Finding a crystal with a chosen mean nearest-neighbour distance among crystals that contain arsenic

Among 14 crystals that contain arsenic, one with a mean nearest-neighbour distance of 2.7108 Å is sought. The tolerance is 0.0300 Å. Calculations run one by one with CP2K 2026.2 and PBE+D3. The following table lists each candidate with its mean atomic mass.

| candidate | structure | mean atomic mass (u) |
|---|---|---|
| In6Sb5As | Cm | 114.39 |
| In4SbAsP2 | R3m | 89.74 |
| AgAs3 | Cu3Au type | 83.16 |
| AsTe | rock salt | 101.26 |
| GaIn4Sb3AsP | Cm | 100.02 |
| Li4ZnCd3As4 | P-43m | 60.84 |
| Al4In8SbAsP10 | Cm | 63.87 |
| SiAs2 | Pa-3 | 59.31 |
| AlGa3As2N2 | Cmm2 | 51.75 |
| In2BAsP2 | I-4m2 | 62.89 |
| AlGa2SbAs2 | Cm | 73.01 |
| In4SbAs3 | P-43m | 100.73 |
| Ga2SbAs | P3m1 | 84.03 |
| GaInAsN | P3m1 | 68.37 |

For crystals that contain arsenic, the mean atomic mass and the mean nearest-neighbour distance tend to rise together. A higher mean atomic mass usually means a larger mean nearest-neighbour distance. The search uses this pattern.

The first candidate is Ga2SbAs. Its mean nearest-neighbour distance comes out as 2.5404 Å. This is below the target. The next candidate should have a higher mean atomic mass. The choice is GaIn4Sb3AsP (100.02 u), which gives 2.6234 Å. The result falls short. Next comes AsTe, with a higher mean atomic mass of 101.26 u. The calculation gives 2.9600 Å. The value is too high. The search moves to a lower mean atomic mass. For In4SbAs3, with 100.73 u, the result is 2.7030 Å. The crystal matches the target within the tolerance. No further candidates are needed.